Using the unnamed code and PBEsol, the transverse speed of sound of 12 crystals of space group R-3m is calculated candidate by candidate until one reaches 2.10 km/s within 0.10 km/s. We start from the mean atomic mass, which is known for all candidates:

```
candidate  mean atomic mass (u)
Cu5Pt3                      113
Ti3N2                        34
NiAg                         83
Gd2C                        109
CoW                         121
HfSi5N8                      31
ZrNiSi4                      44
VAlC2                        25
TaNiSi4                      59
Ni3Sn2Te2                    96
HfZn3Al3                     65
Ti2Ta2VC5                    57
```

Among crystals of space group R-3m, earlier results show that the transverse speed of sound is mostly lower where the mean atomic mass is higher. This rule guides the search.

To start, we take Gd2C, which gives 1.74 km/s.

To bring the value up, the next candidate has a lower mean atomic mass: Ni3Sn2Te2 (96 u). It returns 2.04 km/s.

This is the crystal we were looking for, so the search ends.